## Search over pressure for a target volume per atom in HgF2 (fluorite)

This section determines the pressure at which HgF2 (fluorite) has a volume per atom of 13.102 Å³, within 0.050 Å³, using LDA in SIESTA. Runs are restricted to 0, 2.5, 5 and 10 GPa, and no intermediate settings can be computed.

The search begins at 0 GPa, which gives 13.604 Å³. It is known that pressure lowers the volume per atom. As the current value is too high, the next setting is 2.5 GPa, and it gives 13.343 Å³.

The last two runs, joined by a straight line, point to about 4.8 GPa. Taking the nearest setting, 5 GPa, gives 13.113 Å³. The target of 13.102 Å³ is met within the tolerance, and no further runs are needed.